For HfSnTe4 (I-4), the aim is to find the biaxial strain in the (001) plane at which the band gap comes to 0.243 eV within 0.004 eV. Calculations with PBE, carried out in VASP, settle the matter. Only the settings -2.4, -1.2, 0, +1.2 and +2.4 % are open to calculation, which means that the value in question has to be located within this fixed set.

We begin at -1.2 %, where the calculation gives 0.269 eV. The value is above the target, and a single run leaves open which way to go. A further run is therefore made at +1.2 %, with the result 0.309 eV.

Drawing a straight line through the last two points, one expects the target near -2.8 %. The run at -2.4 %, the nearest setting to this, yields 0.241 eV. The result falls within the tolerance of the target, and the search is complete after three runs.